This entry records a search for the strain along [001] under uniaxial stress that brings the minimum direct gap of KLiTe (P4/nmm) to 2.52 eV, with a tolerance of 0.01 eV. Each run uses PBEsol in GPAW. Calculations are available only at -1, 0, +1 and +2 %.

Starting at 0 %, the result is 2.49 eV.

This lies below the target. To establish the direction, a second run is carried out at -1 %, which gives 2.53 eV.

That is close enough to the target of 2.52 eV, and the search stops after two runs.

By interpolation, a value of exactly 2.52 eV corresponds to about -0.75 %.